### Which of the crystals that contain aluminium has the wanted band gap

One candidate at a time, revTPSS calculations in VASP give the band gap of 12 crystals that contain aluminium, until one reaches 1.52 eV within 0.20 eV. The structures used here had first been relaxed with PBE. The candidates and their known mean atomic masses are as follows.

```
candidate            mean atomic mass (u)
AlGa3O6 (R3)                        33.21
LaAl2Co (Cmmm)                      62.95
AlN (wurtzite)                      20.49
Al3As2N (I-4m2)                     40.80
SrCaHfAlO6 (F-43m)                  42.92
InAlSb2 (Pmm2)                      96.33
Al2Ga2P3N (Fmm2)                    37.54
AlGa3P4 (R3m)                       45.01
LaLuAl2O6 (I-42m)                   46.38
AlInFe2Cu2 (P-6m2)                  63.43
Sc2AlGa3In2O12 (R3)                 37.38
TaAlO4 (P-4m2)                      45.32
```

Within crystals that contain aluminium, earlier results link a higher mean atomic mass to a smaller band gap in most cases. This points the search to the next candidate.

1. The first candidate is AlInFe2Cu2, with a band gap of 0.00 eV.
2. Too low. The next candidate should have a lower mean atomic mass, so we take AlGa3P4 (45.01 u). Its result is 1.47 eV.

This result lies within the tolerance, which identifies the crystal being searched for.